We look for the strain along [001] under uniaxial stress that brings the density of Pd4Pt2Si2Ge (Amm2) to 11.552 g/cm³ (tolerance 0.004 g/cm³), calculating with PBE in the unnamed code. The calculations can be run at -1.6, -0.8, 0, +0.8 and +1.6 % and at no other settings.

The first run, at 0 %, gives 11.596 g/cm³.

The current result is too high, and stretching a crystal usually lowers its density. The search therefore moves to +1.6 % and obtains 11.550 g/cm³.

The result lies within the tolerance, and the search ends after two runs.